At which strain along [111] under uniaxial stress does the band gap of PbS (rock salt) reach 0.26 eV, within 0.01 eV? We answer this with PBE calculations in VASP. The accessible settings are restricted to 0, +1.2, +2.4 and +3.6 %.

A first calculation at +1.2 % returns 0.42 eV.
Too high, but a single point leaves the direction open, so a second run follows at +2.4 %. It yields 0.34 eV.
Linear estimation from the two latest runs gives about +3.6 %. The nearest available setting is +3.6 %, which returns 0.26 eV.
The search is complete after three runs, since this value matches the target within the tolerance.